**A search over pressure for a chosen mean nearest-neighbour distance of HfTi3Si6Ge2 (P2)**

For HfTi3Si6Ge2 (P2), the question was at which pressure its mean nearest-neighbour distance would equal 2.5610 Å, to within 0.0030 Å. Runs with PET-OMAD-S in UPET 0.3.1 were made to answer it. The calculations were restricted to the settings 0, 3, 6 and 12 GPa, and no other values were accessible.

A first run was made at 0 GPa and gave 2.5752 Å.

At this stage the result was too high. It is known that pressure usually brings the atoms closer together, so the search moved to 3 GPa. There the value was 2.5598 Å.

That value was close enough to 2.5610 Å, and no further runs were made. In total the search took two runs.